**A target band gap among crystals that contain zinc**

One at a time, 11 crystals that contain zinc are calculated with PBE+D4 in CP2K 2026.2 until one shows a band gap of 0.59 eV, within 0.06 eV. The crystal structures had been relaxed with PBEsol before these calculations. Each candidate's mean atomic mass is known beforehand and appears in the table below.

```json
[
  {"candidate": "Ba2ZnBi2", "structure": "Ibam", "mean atomic mass (u)": 151.6},
  {"candidate": "Rb2MgZnF6", "structure": "P4/mmm", "mean atomic mass (u)": 37.5},
  {"candidate": "Zn2HgSeS2", "structure": "Imm2", "mean atomic mass (u)": 79.1},
  {"candidate": "Ba2ZnAs2", "structure": "Ibam", "mean atomic mass (u)": 98.0},
  {"candidate": "Zn2SeS", "structure": "P6_3mc", "mean atomic mass (u)": 60.4},
  {"candidate": "Ba2ZnSb2", "structure": "Ibam", "mean atomic mass (u)": 116.7},
  {"candidate": "Zn2Hg2TeSe2S", "structure": "P3m1", "mean atomic mass (u)": 106.2},
  {"candidate": "Zn2HgTe3", "structure": "P3m1", "mean atomic mass (u)": 119.0},
  {"candidate": "Zn4Te2SeS", "structure": "Amm2", "mean atomic mass (u)": 78.5},
  {"candidate": "ZnTe", "structure": "P6_3mc", "mean atomic mass (u)": 96.5},
  {"candidate": "Zn5Te3S2", "structure": "R3m", "mean atomic mass (u)": 77.4}
]
```

Among crystals that contain zinc, a higher mean atomic mass has mostly gone with a smaller band gap in earlier results, and this guides the search. The first candidate is ZnTe, and its band gap comes out as 1.36 eV. With the result above the target, Ba2ZnSb2 is chosen for its higher mean atomic mass of 116.7 u. It gives 0.25 eV. By a linear estimate from the last two results, the target corresponds to a mean atomic mass of about 110.5 u. The closest remaining candidate, Zn2Hg2TeSe2S at 106.2 u, gives 0.00 eV. Contrary to the rule of thumb, Zn2Hg2TeSe2S moved the result away from the target. The mean atomic mass therefore does not decide everything, and the search continues. Since the result is too low, the next candidate has a lower mean atomic mass. This is Ba2ZnAs2, at 98.0 u, and it gives 0.58 eV. Since this is within the tolerance of the target value, this crystal is the one that was looked for, found after four runs.